Looking through crystals of space group P3m1 for the right Young's modulus

This example shows how to search 11 crystals of space group P3m1 for a Young's modulus of 183 GPa, to within 10 GPa, by calculating the Young's modulus of one candidate at a time with PBEsol in VASP.

The table below lists the mean nearest-neighbour distance of each candidate, taken from earlier calculations.

```json
[
  {"candidate": "Cs3BiSbBr9", "mean nearest-neighbour distance (Å)": 3.00},
  {"candidate": "HfWC", "mean nearest-neighbour distance (Å)": 2.17},
  {"candidate": "AlGa2As2P", "mean nearest-neighbour distance (Å)": 2.41},
  {"candidate": "NaLi5Sb2", "mean nearest-neighbour distance (Å)": 2.76},
  {"candidate": "AlCuIr2", "mean nearest-neighbour distance (Å)": 2.58},
  {"candidate": "TiWC", "mean nearest-neighbour distance (Å)": 2.10},
  {"candidate": "Cd3HgTe2S2", "mean nearest-neighbour distance (Å)": 2.61},
  {"candidate": "Ca2AsCl", "mean nearest-neighbour distance (Å)": 2.81},
  {"candidate": "Cd2Hg2SeS3", "mean nearest-neighbour distance (Å)": 2.55},
  {"candidate": "ZrWC", "mean nearest-neighbour distance (Å)": 2.18},
  {"candidate": "GaAlAs2", "mean nearest-neighbour distance (Å)": 2.45}
]
```

For crystals of space group P3m1, earlier results suggest that the Young's modulus is mostly lower where the mean nearest-neighbour distance is larger. This is our guide in choosing the next candidate.

The search starts with TiWC, for which we obtain 324 GPa.

Since the value is too high, we look for a larger mean nearest-neighbour distance. GaAlAs2 has 2.45 Å, and its result is 101 GPa.

Fitting a straight line to the last two results, we expect the target near a mean nearest-neighbour distance of 2.32 Å. We try AlGa2As2P, the nearest remaining candidate at 2.41 Å, and get 111 GPa.

That is too low, so we pick a crystal with a smaller mean nearest-neighbour distance: ZrWC, whose mean nearest-neighbour distance is 2.18 Å. It gives 187 GPa.

This lies within the tolerance, so we have found our crystal after four runs.